### The pressure that gives Ti3Sn (P6_3/mmc) a chosen melting point

Runs with PBEsol in VASP 6.6.1 determine the pressure at which Ti3Sn (P6_3/mmc) has a melting point of 1982.80 K, within 20.00 K. Melting was simulated with a machine-learned potential, and the result corrected to PBEsol. Only the settings 0, 3, 6, 9 and 12 GPa are available for this search.

A first run at 0 GPa returns 1788.45 K. The opening run takes the outermost setting and falls short of the target. No setting lies further out, so the next candidate is 6 GPa. It gives 1973.07 K. The run at 6 GPa meets the target of 1982.80 K with 1973.07 K, after two runs in all.